Among 8 crystals of space group Imm2, one with a band gap of 1.562 eV ± 0.100 eV is to be found. RPBE calculations in SIESTA are made for one candidate at a time. The calculations were done on structures that had previously been relaxed with PBE.

For each candidate, the mean atomic mass is known beforehand. These values are listed here.

| candidate | mean atomic mass (u) |
|---|---|
| Mg2ZnCd4HgTe8 | 112 |
| ScPb2AsO6 | 63 |
| ScPb2BiO6 | 76 |
| Al5As4P | 47 |
| ScPb2SbO6 | 68 |
| ZrHf4C2N3 | 87 |
| Al4GaAs5 | 55 |
| VNiPt | 102 |

Among crystals of space group Imm2, a higher mean atomic mass has mostly been found together with a smaller band gap in earlier results. The choice of the next candidate was guided by this.

1. A first calculation for ZrHf4C2N3 yields 0.000 eV.
2. Since the value is too low, a lower mean atomic mass is looked for. Al4GaAs5 (55 u) is chosen and gives 1.623 eV.

The search is complete at this point. The crystal sought is this one, found after two runs.